The target is a band gap of 0.6 eV ± 0.1 eV. Among 12 crystals of four elements, candidates are calculated one by one using TPSS (VASP 6.6.1). Geometries were taken from a preceding HSE06 relaxation.

Known values of mean atomic mass for all candidates are as follows.

| candidate | mean atomic mass (u) |
|---|---|
| ZrHf2TiO8 (C2/m) | 52.0 |
| Pb8TeSe3S4 (Pm) | 134.4 |
| CuCSN (R3m) | 30.4 |
| HfCdCu2S4 (I-42m) | 68.3 |
| CdCu2SiTe4 (I-42m) | 97.2 |
| AlBPN (P3m1) | 20.7 |
| CdCu2SnS4 (I-42m) | 60.8 |
| Al3AgP2Te2 (P-4m2) | 63.2 |
| ZnCdSi2As4 (I-4) | 66.7 |
| AlGaCu2O4 (P2/m) | 36.0 |
| Pb8Te3SeS4 (Pm) | 140.5 |
| Ba2HfTiO6 (P4/mmm) | 59.7 |

Earlier results for crystals of four elements show that a higher mean atomic mass mostly accompanies a smaller band gap. This trend guides the choice of candidates.

For AlGaCu2O4, the first candidate, the calculated band gap is 1.5 eV. Since the result is too high, the next candidate has a higher mean atomic mass. HfCdCu2S4, with 68.3 u, gives 1.2 eV. From a linear fit to the last two results, the target corresponds to a mean atomic mass near 132.9 u. Pb8TeSe3S4, at 134.4 u, is calculated next: 0.4 eV. The result is too low. Next is a crystal with a lower mean atomic mass: CdCu2SiTe4, with 97.2 u. It gives 0.5 eV. With this result, the crystal matching the target of 0.6 eV is found.